We screened 10 crystals that contain zirconium for a formation energy of -0.726 eV/atom, within 0.090 eV/atom, by calculating one candidate at a time with PBE in CP2K. The table below gives the known mean atomic mass of each candidate.

| candidate | structure | mean atomic mass (u) |
|---|---|---|
| ZrTa2C3 | P-3m1 | 81.53 |
| ZrHfCN | P-6m2 | 73.93 |
| Zr4GeC3 | P-43m | 59.19 |
| Ba2SrZr2SnO9 | P3m1 | 53.83 |
| BaSr3Zr4O12 | Pm | 47.85 |
| ZrSiO4 | P2_1/m | 30.55 |
| Zr2Ti3N5 | C2/m | 39.61 |
| ZrHfMo4N6 | P3m1 | 61.46 |
| ZrHfTi2O8 | P2/m | 41.12 |
| Zr2NbSiO8 | P-4m2 | 35.95 |

Among crystals that contain zirconium, a higher mean atomic mass had mostly gone with a higher formation energy in earlier results, and this was used to select the next candidate. For ZrSiO4, calculated first, the formation energy came out as -2.898 eV/atom. This result was too low, so a crystal with a higher mean atomic mass was taken next: ZrHfMo4N6, with 61.46 u, gave -0.758 eV/atom. The search among crystals ended here, as this candidate matched the target within the tolerance.